For NbN (NiAs type), the strain along [0001] under uniaxial stress is varied until the mean nearest-neighbour distance comes to 2.2354 Å within 0.0010 Å. Method: r2SCAN, program: VASP 6.6.1. Runs are possible only at the following settings: 0, +1, +2 and +3 %.

The search begins at 0 %, which gives 2.2284 Å.

The value so far is too low. Since stretching a crystal usually moves its atoms apart, the next setting was taken on the side this indicates: +1 %, which gave 2.2347 Å.

This meets the target of 2.2354 Å within the tolerance. No further runs were made.